At what biaxial strain in the (001) plane does the maximum zone-centre phonon frequency without LO shift of SiGe3Sn2N8 (Cm) come to 835 cm⁻¹, within 1 cm⁻¹? Calculations with PET-OMAD-S in UPET 0.3.1 answer this. The available settings are limited to 0, +0.5, +1 and +1.5 %.

At 0 %, the first calculation yields 862 cm⁻¹.
The first run already used a setting at one end of the range, and its result came out too high. That leaves only the settings on one side, so the next run uses +1 %, which gives 845 cm⁻¹.
From a straight line through the previous two runs, the estimate is about +1.59 %. The next run is at +1.5 %, as near to it as we can get, giving 836 cm⁻¹.
The result falls within the tolerance, so the search is finished after three runs.